The goal is a crystal with an effective electron mass of 0.32 mₑ, within 0.02 mₑ. The candidates are 8 crystals that contain germanium. We compute them one after another with GLLB-SC in GPAW. Before computing these properties, we relaxed each structure with HSE06. Known values of the band gap, from earlier calculations, are listed for each candidate in the table.

```
candidate    structure  band gap (eV)
Ge3Sn3N8          Imm2            1.5
Si3Ge3N8            C2            4.9
MgGeAs2          I-42d            1.6
GeS2             I-42d            4.4
Si2GeSn3N8          Cm            2.5
ZnGeO3             R-3            4.6
MgGeSbAs    I2_12_12_1            1.0
SiGeO4             I-4            8.5
```

Earlier results for crystals that contain germanium show that a larger band gap mostly goes with a larger effective electron mass. This trend guides the choice of candidates.

1. GeS2 is calculated first. The result is 0.96 mₑ.
2. This exceeds the target. The next candidate has a smaller band gap. We choose Ge3Sn3N8, with 1.5 eV, which yields 0.15 mₑ.
3. The last two results define a straight line. It meets the target at a band gap of roughly 2.1 eV. We take Si2GeSn3N8 (2.5 eV), the nearest candidate left, and obtain 0.25 mₑ.

The search ends without a match. The results so far and the search rule place the wanted crystal at a band gap between 2.5 eV and 4.4 eV. No untried candidate has a band gap in that range. The closest result was that of Si2GeSn3N8, at 0.25 mₑ.